For BeAg2SnSe4 (I-42m), the biaxial strain in the (001) plane is varied until the volume per atom comes to 24.747 Å³, within 0.040 Å³. The calculations use PET-MAD-S 1.6 in UPET. Calculations are limited to -1, 0, +1 and +2 %.

Run 1, at 0 %: 24.483 Å³. Stretching a crystal usually gives it more volume. With the value too low, +2 % is the next setting, and it yields 24.954 Å³. A linear estimate from the last two runs puts the target near +1.1 %. The next run is at +1 %, the closest setting available, and gives 24.729 Å³. This is within the tolerance, and the search ends after three runs.